### A target maximum zone-centre phonon frequency without LO shift among crystals of space group P3m1

Among 12 crystals of space group P3m1, a crystal with a maximum zone-centre phonon frequency without LO shift of 350.27 cm⁻¹ within 20.00 cm⁻¹ is sought. The maximum zone-centre phonon frequency without LO shift is calculated for one candidate at a time, with optB88-vdW in CP2K.

Earlier calculations give the volume per atom of every candidate, as listed in the following table.

| candidate | volume per atom (Å³) |
|---|---|
| Al2PN | 15.3 |
| GaInAsN | 20.1 |
| ZrPtS4 | 21.5 |
| Al3BAs2P2 | 19.9 |
| CdSiN2 | 12.5 |
| TaVMo | 15.8 |
| NbWTe2Se2 | 25.1 |
| In2PN | 21.3 |
| Ga2PN | 16.3 |
| ZrHfSe3S | 24.8 |
| ZnCdAsCl | 27.3 |
| HfTeS | 26.6 |

Earlier results for crystals of space group P3m1 show that those with a larger volume per atom mostly have a lower maximum zone-centre phonon frequency without LO shift. For crystals of space group P3m1, this is used to guide the choice.

The search starts with In2PN, which gives 462.40 cm⁻¹.

A larger volume per atom is sought because the last value is too high. The candidate NbWTe2Se2 (25.1 Å³) is taken and gives 276.64 cm⁻¹.

A straight line through the last two results puts the target at a volume per atom of about 23.6 Å³. Of the remaining candidates, ZrHfSe3S comes nearest (24.8 Å³) and gives 310.41 cm⁻¹.

As the last value lies below the target, ZrPtS4, with a smaller volume per atom of 21.5 Å³, follows. It yields 339.03 cm⁻¹.

The target of 350.27 cm⁻¹ is met, so this is the crystal that was looked for.